This search looks for an ionisation energy of 5.811 eV, within 0.100 eV, among 14 films with (110) faces. Each candidate is calculated in turn with HSE06 in VASP. The geometries come from an earlier relaxation with PBE. The following table lists the band gap of every candidate from earlier calculations.

| candidate | crystal structure | film | band gap (eV) |
|---|---|---|---|
| K2IBr(110) | P4/mmm | 14.8 Å | 4.300 |
| In2SbAs(110) | – | 9 Å, As at the surface | 1.102 |
| NaBr(110) | rock salt | 10.6 Å | 4.723 |
| MgSnPb4S6(110) | P2/m | 3.6 Å | 0.790 |
| CdTe(110) | zinc blende | 7.0 Å | 2.232 |
| GeSe2(110) | I-42d | 12.8 Å | 2.382 |
| In2Ge2O7(110) | C2/m | 10.6 Å | 3.160 |
| HgCdSe2(110) | Pmn2_1 | 11.4 Å | 1.492 |
| LiCdAs(110) | half-Heusler | 6.7 Å | 1.192 |
| MgZn2O3(110) | Cmc2_1 | 9.7 Å | 3.471 |
| GaSb(110) | zinc blende | 8.8 Å | 1.151 |
| RbKAu2(110) | Heusler | 5.8 Å | 1.335 |
| CaSe(110) | rock salt | 8.4 Å | 2.887 |
| InN(110) | zinc blende | 5.4 Å | 1.342 |

Previous results on films with (110) faces indicate that the ionisation energy is mostly higher where the band gap is larger. The search relies on this trend. The search begins with MgZn2O3(110). Its ionisation energy is 6.865 eV. The result is too high. We therefore pick a crystal with a smaller band gap: GeSe2(110), at 2.382 eV. It gives 6.808 eV. Since the value is above the target, we try InN(110), with a smaller band gap of 1.342 eV. This gives 5.812 eV. The target, 5.811 eV, is thus met by this crystal. In total the search took three runs.